For Ru4Ge3Sn (R3), the biaxial strain in the (0001) plane is sought at which the volume per atom equals 15.30 Å³ to within 0.02 Å³. The runs use PBEsol in VASP. Calculations can be done at 0, +0.8, +1.6 and +2.4 % and at no other setting.

The first value, obtained at 0 %, is 14.84 Å³.

It is known that stretching a crystal usually gives it more volume. With the current value too low, the search continues at +0.8 %, which yields 14.99 Å³.

A straight line through the last two runs reaches the target at about +2.45 %. The nearest setting available is +2.4 %, which gives 15.29 Å³.

The result lies close enough to 15.30 Å³, so the search stops after three runs.